# On the pressure needed for a given density in BaSr2Hf4PbO12 (I4/mmm)

The question here is the pressure at which BaSr2Hf4PbO12 (I4/mmm) attains a density of 8.93 g/cm³, within 0.03 g/cm³, and it is answered by calculations with PBE in VASP 6.6.1. Runs could be performed at 0, 5, 10 and 15 GPa and at no other settings.

At 0 GPa, the first run yields 8.25 g/cm³.

Here the value was too low, and pressure raises the density. The next setting chosen on that basis was 10 GPa, giving 8.71 g/cm³.

The last two runs, joined by a straight line, point to about 14.8 GPa. The closest available setting, 15 GPa, gives 8.92 g/cm³.

The result falls within the tolerance, which concluded the search.